The aim is to find, among 10 crystals that contain phosphorus, a crystal whose effective electron mass is 0.42 mₑ within 0.01 mₑ. We use LDA in SIESTA and calculate one candidate at a time. Here are the minimum direct gaps of the candidates, from calculations done before.

```
candidate     structure  minimum direct gap (eV)
Al2PN                Cm                    0.644
Ca3P2             P-3m1                    1.157
AlP         zinc blende                    3.492
Ga2In3AsP4          R3m                    0.526
AlBSbP             P3m1                    1.313
AlBPN              P3m1                    1.456
Ga2In3P5          I-4m2                    0.969
CaZn2P2           P-3m1                    1.117
CaP2C              R-3m                    0.508
Al3B2As3P2          R3m                    0.609
```

Earlier work on crystals that contain phosphorus shows that their effective electron masses mostly grow with their minimum direct gaps, so the minimum direct gap of a candidate is a fair guide to its effective electron mass. The first candidate is CaZn2P2, and its effective electron mass comes out as 0.31 mₑ. The result is below the target. Next is AlBPN, with a larger minimum direct gap of 1.456 eV, which gives 0.42 mₑ. So this is the crystal that matches the target of 0.42 mₑ, and the search ends.